## Finding the biaxial strain in the (0001) plane that gives BaSr2P2O8 (R-3m) a target minimum direct gap

At which biaxial strain in the (0001) plane does the minimum direct gap of BaSr2P2O8 (R-3m) reach 5.166 eV, within 0.020 eV? We answer this with LDA calculations in Quantum ESPRESSO. The structures used here had already been relaxed with another method, PBE. The available settings are 0, +1.5, +3 and +4.5 %, and no others can be used for a run.

Our first calculation is at 0 %. It gives 5.303 eV. The first run used a setting at one end of the range, and its value came out too high. That leaves only settings on one side, so the next run uses +3 %, which gives 5.007 eV. A straight line through the last two runs reaches the target at about +1.4 %. The nearest setting available is +1.5 %, and it gives 5.164 eV. The target is met at +1.5 %, where the result is 5.164 eV. In all we needed three runs.